Calculations with PBE in Quantum ESPRESSO 7.5 are used to determine the pressure at which MgRuP2 (R3m) has a mean nearest-neighbour distance of 2.3066 Å, to within 0.0010 Å. It should be kept in mind that the calculations were restricted to 0, 1, 2, 3 and 4 GPa.

Starting at 0 GPa, the result is 2.3183 Å. The current value is too high, and the physics offers a clear guide here: pressure usually brings the atoms closer together. Following this, the search turns to 2 GPa, where the value is 2.3067 Å. The value falls within the tolerance, and the search stops here, having used two runs.